We search for the strain along [100] under uniaxial stress that brings the uniaxial stress of Si4GeSnN8 (Pm) to -0.770 GPa, allowing 0.200 GPa, using GFN1-xTB in tblite 0.8.0. The available runs cover -1, -0.5, +0.5 and +1 % and no other settings.

The first run, at -1 %, gives -1.801 GPa.

Setting -0.5 % is tried next and gives -0.897 GPa. The choice follows from the last result being too low, since more stretching needs more tensile stress. That meets the target of -0.770 GPa within the tolerance. The search ends after two runs.